The biaxial strain in its plane is sought at which the maximum zone-centre phonon frequency without LO shift of GaInSe2 (single layer) reaches 262 cm⁻¹, within 1 cm⁻¹. This is answered by calculations with PBEsol in GPAW. Only the settings 0, +1.2, +2.4 and +4.8 % are available for runs.

A first run at +4.8 % gives 251 cm⁻¹. Too low a value was returned by the first run. That run had been made at an extreme setting. For this reason the remaining candidates all lie on one side, and +1.2 % is taken next. The result is 268 cm⁻¹.

A straight line through the last two results points to about +2.5 %. The closest available setting, +2.4 %, gives 262 cm⁻¹. The run at +2.4 % gives 262 cm⁻¹. The target is met. The search took three runs.